Biaxial strain in the (001) plane required for a target in-plane stress in Li2W2O7 (P-1)

This entry documents a search for the biaxial strain in the (001) plane at which Li2W2O7 (P-1) attains an in-plane stress of 2.470 GPa (tolerance 0.200 GPa), using optB88-vdW in CP2K. The search is restricted to the computed settings, namely -2, -1, +1 and +2 %.

At -1 %, the initial calculation yields -1.076 GPa. As more stretching needs more tensile stress, and the value obtained so far was too low, the search continued with +2 %. The result was 2.364 GPa. The search therefore ends, having required two runs in total.